Calculations with PET-OMAD-S, run in UPET 0.3.1, are used to find the strain along [001] under uniaxial stress that brings the uniaxial stress of InCuSe2 (I-42d) to −0.592 GPa, allowing 0.060 GPa either way. The choice is limited, as the calculations can be carried out only at -2, -1, +1 and +2 %.

At −1 %, the starting point, the result is −0.323 GPa.

So far the value is too high. Since more stretching needs more tensile stress, the next setting to try is −2 %, which gives −0.589 GPa.

Close enough to the target of −0.592 GPa, that result ends the search.